The question is which of 8 crystals that contain barium has a Debye temperature of 465.69 K, within 10.00 K. To answer it, the Debye temperature is calculated with SevenNet-l3i5 in SevenNet, one candidate after the other.

The table lists the volume per atom of each candidate, taken from earlier calculations.

```
candidate                  volume per atom (Å³)
Ba2CuO2F (R-3m)                          22.674
Ba2SrNb3O9 (P4/mmm)                      14.126
Ba3Nb2SnO9 (Cmmm)                        14.572
Ba2Fe4Se3S3 (Amm2)                       21.515
BaLaRu2O6 (Fm-3m)                        13.089
BaSrHf2O6 (Pmc2_1)                       14.447
BaSiO3 (cubic perovskite)                11.310
Ba2TiRuO6 (Fm-3m)                        13.237
```

For crystals that contain barium, earlier results suggest that the volume per atom and the Debye temperature tend to move in opposite directions. Candidates with a larger volume per atom are therefore expected to have a lower Debye temperature. For Ba2SrNb3O9, the first candidate, the calculated Debye temperature is 478.65 K. This is too high, so a crystal with a larger volume per atom is tried next: BaSrHf2O6, whose volume per atom is 14.447 Å³. It gives 469.75 K. With this result, the search has found its crystal after two runs.